For LiF (rock salt), the aim is a minimum direct gap of 11.6 eV, within 0.1 eV, by adjusting the pressure. Each run is calculated with r2SCAN+D3(BJ) in GPAW. Calculations are available only at 0, 5, 10, 15 and 20 GPa.

Starting at 5 GPa, the result is 10.8 eV.

Since the value is too low and one run leaves the direction open, the next run is at 0 GPa, giving 10.2 eV.

A linear estimate from the last two runs puts the target near 11.7 GPa. The closest setting available is 10 GPa, which gives 11.2 eV.

Drawn through the last two runs, a straight line meets the target at about 14.0 GPa. The next run is at 15 GPa, the nearest setting, and gives 11.6 eV.

The result meets the target of 11.6 eV within the tolerance, so the search stops here.